The biaxial strain in the (001) plane is sought at which MgO2 (Pa-3) has a volume per atom of 9.726 Å³ within 0.010 Å³. Each run is an optB88-vdW calculation in CP2K 2026.2. Runs can be performed at -1.5, -1, -0.5 and 0 % and at no other setting.

First run: 0 %, with 9.798 Å³. The value so far is too high. Since stretching a crystal usually gives it more volume, the next setting is −0.5 %, which gives 9.731 Å³. This meets the target within the tolerance, and no further runs are needed.